Using PBEsol in the unnamed plane-wave code, we look for the biaxial strain in the (110) plane at which HfN (rock salt) reaches a Fermi velocity of 10.68 ×10⁵ m/s, allowing a deviation of 0.01 ×10⁵ m/s. It is worth keeping in mind that the runs are limited to a fixed set of settings, namely -1.2, 0, +1.2 and +2.4 %.

We start at 0 % and obtain 10.95 ×10⁵ m/s. Too high, then. To learn which way to go, a second run is made at +1.2 %, and it gives 10.71 ×10⁵ m/s. We continue in the same direction to +2.4 %, since the last step did not go far enough, and obtain 10.68 ×10⁵ m/s. The result therefore meets the target of 10.68 ×10⁵ m/s within the tolerance, and we end the search.